The aim is to find, among 13 point defects in crystals that contain hafnium, a crystal whose maximum gap near the Fermi level is within 0.1 eV of 4.0 eV. Each candidate is calculated in turn with PBEsol in the unnamed plane-wave code.

The change in volume per atom of each candidate, known from earlier calculations, is listed below.

```
candidate   crystal structure                      defect  change in volume (%)
Hf2TiO6                  C222                    12.5% Ag                 -7.19
Zr2HfGeO8                  Pm  Ga-doped, cell of 24 atoms                 -3.17
Sr2HfTiO6                I4/m  Nb-doped, cell of 40 atoms                 -0.52
ZrHfGe2O8                 I-4  Si-doped, cell of 24 atoms                 -1.45
MgHfIn2O6               P-3m1  Sb-doped, cell of 40 atoms                  2.10
Hf2SiSnO8               I-4m2  Sb-doped, cell of 48 atoms                  2.29
ZrHfSi2O8                  Cm  Pd-doped, cell of 36 atoms                  2.53
Mg2HfSiO6                  R3  Sb-doped, cell of 40 atoms                  0.56
SrHfTiPbO6               Pmm2                     4.17% F                  0.72
ThHf2O6                 P-31m                     16.7% N                  1.82
Hf2SiGeO8               I-4m2                     12.5% N                  1.79
HfNb3O6                   R-3  La-doped, cell of 40 atoms                  2.59
ZrHf2TiO8                C222   S-doped, cell of 48 atoms                  1.13
```

Previous results for point defects in crystals that contain hafnium link a larger change in volume per atom mostly to a smaller maximum gap near the Fermi level, and the choice is based on this.

The first candidate, Sb-doped Mg2HfSiO6, gives 2.3 eV.

Too low. The next candidate has a smaller change in volume per atom: Ga-doped Zr2HfGeO8, at -3.17 %, gives 4.0 eV.

It is thus the crystal sought, identified after two runs.